### Screening crystals of space group P1 for a target transverse speed of sound

The question is which of 15 crystals of space group P1 has a transverse speed of sound of 2.25 km/s, within 0.06 km/s. I calculate the transverse speed of sound with MACE-MPA-0 in MACE 0.3.16, one candidate at a time. Earlier calculations give the volume per atom for each candidate, listed below.

```
candidate       volume per atom (Å³)
MgZn3Cd4O8                    14.473
LuTaO4                        12.794
TiGe3As4O2                    23.464
Li2Sc2SiGe3O12                12.297
AlGa7C2O8                     13.869
Na3AgGe2S6                    25.023
Zn4AsPH2O10                   11.854
K4ZnCd3O6                     18.398
HfTiV2O8                      10.984
CoCu2Ag2Rh3                   14.303
Zn12Te10SeS                   28.395
Ba3GeSnB6O16                  12.767
Zr3Hf3O2                      17.754
Mg2Zn5CdO8                    12.839
ZrTiV2O8                      11.098
```

Earlier results for crystals of space group P1 show that those with a larger volume per atom mostly have a lower transverse speed of sound, and I use that to guide the choice. My first calculation is for Zn4AsPH2O10 and gives 2.58 km/s. Since the result lies above the target, I pick MgZn3Cd4O8, whose volume per atom is larger at 14.473 Å³. It gives 2.22 km/s. This meets the target 2.25 km/s within the tolerance, and the search ends with this crystal.